This search looks for a minimum direct gap of 6.0 eV, within 0.2 eV, among 10 crystals that contain magnesium. Each candidate is calculated in turn with PBE+D3(BJ) in the unnamed plane-wave code. The mean atomic mass is already known for every candidate, as listed below.

```
candidate	structure	mean atomic mass (u)
MgSn3O4	Pmm2	56
MgSn5O6	Cm	59
MgCdCl4	C2/m	46
MgSbSe3	R-3	77
MgCl2	R-3m	32
MgAl2H8	P-3m1	8
MgCd5Te6	P3m1	113
CaMg2HgO4	R3m	44
MgBe3O4	I-42m	14
MgZrO3	P4mm	33
```

The choice of candidates follows a trend in earlier results for crystals that contain magnesium. There, a higher mean atomic mass mostly comes with a smaller minimum direct gap.

The search begins with MgZrO3. Its minimum direct gap is 2.9 eV. The result is too low. We therefore pick a crystal with a lower mean atomic mass: MgBe3O4, at 14 u. It gives 5.9 eV. The target, 6.0 eV, is thus met by this crystal. In total the search took two runs.